### ReO3 (P6_322): adjusting biaxial strain in the (0001) plane to reach a required strain normal to the plane

We seek the biaxial strain in the (0001) plane for which the calculated strain normal to the plane of ReO3 (P6_322) equals -1.04 % within 0.20 %. All runs use PBEsol in the unnamed code. Runs can be carried out at -3, -1.5, +1.5 and +3 %, and at no other setting.

We begin at +3 %, which yields -2.10 %. So far the value is too low. It is known that a crystal that is stretched in a plane usually gets thinner across it. The search therefore moves to +1.5 %, with the result -1.08 %. This is within the tolerance, so the search ends.